Using Quantum ESPRESSO with rev-vdW-DF2, candidates from 14 crystals of three elements are calculated one by one until one has an effective hole mass of 1.32 mₑ within 0.09 mₑ. Earlier calculations give the band gap of each candidate:

| candidate | band gap (eV) |
|---|---|
| WMoSe4 (Pmma) | 0.9 |
| ZrSnF6 (P2/c) | 4.1 |
| Ba3SnI8 (P3m1) | 1.6 |
| MgGeO2 (C2/m) | 2.3 |
| ScSiTe3 (P-31m) | 0.5 |
| Ge4TeSe3 (P4mm) | 0.4 |
| PtBrCl (Cc) | 0.7 |
| SrSnF4 (P4/nmm) | 3.5 |
| Ga2PF (R3m) | 0.8 |
| ZnSn3O4 (C2/m) | 0.7 |
| Sn3Se2S4 (C2/m) | 0.6 |
| PbSeO3 (P2_1/m) | 2.8 |
| Ca3SnBr8 (P3m1) | 2.3 |
| CdPbBr4 (P2/m) | 2.6 |

Earlier results for crystals of three elements show that those with a larger band gap mostly have a larger effective hole mass. This guides the choice.

First up: MgGeO2, with an effective hole mass of 0.69 mₑ.

Since the result falls short of the target, SrSnF4 follows, with a larger band gap of 3.5 eV, and yields 2.25 mₑ.

Linear estimate: a band gap near 2.8 eV. The closest remaining candidate is PbSeO3 at 2.8 eV, which yields 2.01 mₑ.

That is too high, so a crystal with a smaller band gap is next: CdPbBr4, whose band gap is 2.6 eV. It gives 1.23 mₑ.

This is the crystal that was looked for. It meets 1.32 mₑ, and the search needed four runs.